Finding the pressure at which Al4Te2SeS (P3m1) reaches a chosen maximum zone-centre phonon frequency without LO shift

We want to find the pressure at which Al4Te2SeS (P3m1) has a maximum zone-centre phonon frequency without LO shift of 463.58 cm⁻¹, within 0.70 cm⁻¹. The runs are done with PBE+D3(BJ), using VASP. The calculations are limited to a fixed set of settings, namely 0, 0.5, 1 and 2 GPa, and no values in between are available.

Starting at 0 GPa, we find 455.89 cm⁻¹. The first run used a setting at one end of the available range, and its value came out too low. Only settings on one side remain, so the next run uses 1 GPa. It gives 463.30 cm⁻¹. With this the target of 463.58 cm⁻¹ is reached within the tolerance, and the search ends after two runs.